Finding the strain along [0001] under uniaxial stress at which AlCuO2 (P6_3/mmc) reaches a target volume per atom

This part of the report searches for the strain along [0001] under uniaxial stress that gives AlCuO2 (P6_3/mmc) a volume per atom of 9.76 Å³, within 0.01 Å³, based on calculations with PBEsol in SIESTA. Only the settings -4.5, -3, -1.5 and 0 % were available for the runs.

At 0 %, the first calculation gives 9.95 Å³.
It is known that stretching a crystal usually gives it more volume. As the current value was too high, this pointed towards -1.5 %, and that run returned 9.87 Å³.
A linear estimate from the last two runs puts the target near -3.6 %, so I chose the nearest available setting, -3 %, where the result is 9.82 Å³.
A straight line through the last two runs reaches the target at about -4.8 %, so the next run was made at the nearest available setting, -4.5 %, which gives 9.76 Å³.
Since this result lies within the tolerance, the search was complete after four runs.

The table below lists all of the runs described above, in the order in which they were carried out.

| strain (%) | volume per atom (Å³) |
|---|---|
| 0 | 9.95 |
| -1.5 | 9.87 |
| -3 | 9.82 |
| -4.5 | 9.76 |